Identification of a crystal with a specified band gap among crystals of three elements

The task was to find which of 10 crystals of three elements has a band gap of 3.353 eV, within 0.100 eV. The band gap was calculated for one candidate at a time with LDA in GPAW. The geometries used were taken from prior relaxations with r2SCAN.

The candidates and their known mean atomic mass were as follows.

```
candidate         mean atomic mass (u)
AlBN2 (Pca2_1)                    16.5
ZnRh2O4 (spinel)                  47.9
Rb2SnBr6 (Fm-3m)                  85.5
GaPO4 (Pnma)                      27.4
NaPbSb (P4/nmm)                  117.3
Pb6Te5Se (P-3m1)                 163.3
Hf3SiO8 (Immm)                    57.6
GaAsO4 (P3_121)                   34.8
Bi4S3O3 (P2/m)                    98.0
K3InCl6 (Fm-3m)                   44.5
```

Earlier results for crystals of three elements showed that those with a higher mean atomic mass mostly had a smaller band gap. This trend was used to choose the next candidate. GaPO4 was calculated first. Its band gap came out at 3.742 eV. With the result too high, the search moved to a higher mean atomic mass: GaAsO4 (34.8 u), which gave 3.361 eV. This crystal satisfied the criterion, and the search was closed.